Among 11 crystals that contain tungsten, I looked for one with a density of 8.23 g/cm³, within 0.30 g/cm³. I calculated the density with PBEsol in VASP, one candidate at a time. For all candidates the mean atomic mass was known beforehand, as listed here.

\begin{tabular}{lrr}
\hline
candidate & structure & mean atomic mass (u) \\
\hline
HfW3Mo2N6 & P-3m1 & 83.8 \\
NbW3C3 & R3m & 97.2 \\
Nb5WMo4 & P4/mmm & 103.2 \\
HfWGe2O8 & Cmm2 & 53.0 \\
ZrAl6W & C2/m & 54.6 \\
WMoS6 & P4mm & 59.0 \\
WSO & Cmmm & 77.3 \\
Hf2WSiO8 & I-4m2 & 58.1 \\
Ta2VWN4 & P3m1 & 81.6 \\
TiW3CN3 & P3m1 & 81.7 \\
Nb3W2 & Fmmm & 129.3 \\
\hline
\end{tabular}

I chose candidates using a trend from earlier results for crystals that contain tungsten. Within this group, a higher mean atomic mass is mostly accompanied by a higher density.

For the first candidate, NbW3C3, I obtained 14.29 g/cm³. The result was above the target, so the next run was Hf2WSiO8, with its lower mean atomic mass of 58.1 u. It gave 8.28 g/cm³. The value is close enough to 8.23 g/cm³, so this crystal is the one I wanted, found after two runs.